Reaching a target density for NaAgSe (P4/nmm) by varying the biaxial strain in the (001) plane

To find the biaxial strain in the (001) plane for which the density of NaAgSe (P4/nmm) equals 5.80 g/cm³ within 0.01 g/cm³, we run a series of LDA calculations in VASP. We can run calculations at -1.5, -0.75, 0, +0.75 and +1.5 %, and at no other settings.

Our first run is at 0 % and gives 5.76 g/cm³. So far the value is too low. Since stretching a crystal usually lowers its density, the next run moves to the side that this points to, with -0.75 %, and gives 5.80 g/cm³. Since this lies within the tolerance, no further runs are needed.